We search 10 films with (100) faces for one with a net spin moment per atom of 0.30 μB within 0.07 μB, calculating the net spin moment per atom with PBEsol in SIESTA 5.4.2 for one candidate at a time. A relaxation with PBE provides the crystal structures used here. The following table gives the density of states near the Fermi level of each candidate as obtained in earlier calculations.

```
candidate	crystal structure	film	DOS within 0.2 eV of the Fermi level (states/eV per atom)
MnFeNi2(100)	I-4m2	3.6 Å	1.06
TiVO4(100)	I-4m2	3.8 Å	0.59
FePt2Mo(100)	–	9 Å, Fe at the surface	1.04
NbVO4(100)	I-4m2	7.8 Å	0.48
AlFe6AsN2(100)	I-42m	7.8 Å	0.99
Fe2Ni3(100)	C2/m	10.8 Å	1.07
MnMo(100)	Cmmm	10.9 Å	0.93
Fe3Ni2(100)	C2/m	5.8 Å	1.12
MnGaGe(100)	P4/nmm	5.9 Å	0.73
YTiO3(100)	Pnma	11.4 Å	0.30
```

Among films with (100) faces, a higher density of states near the Fermi level mostly goes with a larger net spin moment per atom in earlier results. We use this trend to choose the next candidate.

1. The search begins with MnFeNi2(100), which yields 2.13 μB.
2. To bring the value down, we select YTiO3(100), whose density of states near the Fermi level of 0.30 states/eV per atom is lower, and obtain 0.20 μB.
3. To bring the value up, we select NbVO4(100), whose density of states near the Fermi level of 0.48 states/eV per atom is higher, and obtain 0.33 μB.

With this result, the search finds the crystal that matches the target of 0.30 μB.